### Matching a desired density of states near the Fermi level among crystals of space group P6/mmm

Among 10 crystals of space group P6/mmm, the search looks for one whose density of states near the Fermi level comes to 0.433 states/eV per atom, give or take 0.030 states/eV per atom, calculating candidates one by one with SCAN in VASP 6.6.1.

The table below lists the mean atomic mass of each candidate, which is already known.

| candidate | mean atomic mass (u) |
|---|---|
| TiC2 | 24.0 |
| LiCu5 | 54.1 |
| Nb | 92.9 |
| ScP2 | 35.6 |
| SrGa2Au3 | 136.3 |
| CaCu5 | 59.6 |
| NbB2 | 38.2 |
| Ta | 180.9 |
| TiGa2 | 62.4 |
| ZrB2 | 37.6 |

Among crystals of space group P6/mmm, the mean atomic mass and the density of states near the Fermi level tend to rise together in earlier results, so a higher mean atomic mass points to a higher density of states near the Fermi level. This helps decide where to look.

First in line is TiGa2, with a calculated density of states near the Fermi level of 0.711 states/eV per atom.

The value lies above the target. A lower mean atomic mass is needed, and TiC2, with 24.0 u, gives 0.256 states/eV per atom.

A straight line through the last two results puts the target at a mean atomic mass of about 38.9 u. Of the crystals left, NbB2 comes closest with 38.2 u, and it gives 0.329 states/eV per atom.

On a linear estimate from the last two results, the target lies at a mean atomic mass near 58.4 u. CaCu5, with 59.6 u, is the closest of the remaining crystals and gives 0.405 states/eV per atom.

That falls inside the tolerance, so this is the crystal the search set out to find.